Screening films that contain iron for a chosen net spin moment per atom

Among 13 films that contain iron, one with a net spin moment per atom of 2.30 μB is sought. The tolerance is 0.08 μB. Candidates are calculated one after another with PBE in CP2K. Atomic positions and cells were relaxed beforehand with PBEsol. Previous calculations provide the density of states near the Fermi level of all candidates. The table below lists them.

```
candidate        crystal structure                     film  DOS within 0.2 eV of the Fermi level (states/eV per atom)
MnFe2Ni3B3(010)                  –   8 Å, Mn at the surface                                                      0.564
FeGe(001)                    P2_13                    4.6 Å                                                      0.811
FeB4(010)                     Pnnm                    7.9 Å                                                      0.315
FeAg(111)                        –   9 Å, Fe at the surface                                                      1.236
Al2Fe3Ni5(101)                   –  10 Å, Al at the surface                                                      0.640
Fe3Ni2(001)                   Immm                    6.6 Å                                                      0.947
FeCo(010)                        –   8 Å, Fe at the surface                                                      0.854
Fe3Pt(111)              Cu3Au type                    4.2 Å                                                      1.148
MgFeRh2(110)                     –   8 Å, Mg at the surface                                                      0.635
AlFe3Co2(110)               P4/mmm                    3.9 Å                                                      0.703
Fe2Pt3Si(110)                    –  11 Å, Si at the surface                                                      0.506
MnFeB2(010)                 Pmc2_1                   12.1 Å                                                      0.531
TaFe2MoSi4(001)                  –   9 Å, Ta at the surface                                                      0.641
```

For films that contain iron, earlier results link density of states near the Fermi level and net spin moment per atom. A higher value of one mostly comes with a higher value of the other. The choice of candidates follows this.

A first calculation for Fe3Ni2(001) yields a net spin moment per atom of 1.96 μB. The value is below the target. The next candidate should have a higher density of states near the Fermi level. Fe3Pt(111) has 1.148 states/eV per atom, and it gives 2.32 μB. The result matches the target of 2.30 μB within the tolerance. The search ends with this crystal.